The aim is to find the strain along [100] under uniaxial stress at which WMoN2 (Pmm2) has a Fermi velocity of 5.33 ×10⁵ m/s, within 0.01 ×10⁵ m/s. Method: r2SCAN in VASP. Calculations can be done at -2, -1, 0, +1 and +2 % and at no other setting.

A run at 0 % yields 5.45 ×10⁵ m/s. That is too high, and one run does not show which way to go. A second run at +1 % gives 5.37 ×10⁵ m/s. Still short of the target after a step in the right direction. At +2 % the result is 5.33 ×10⁵ m/s. This is within the tolerance of the target, so the search ends.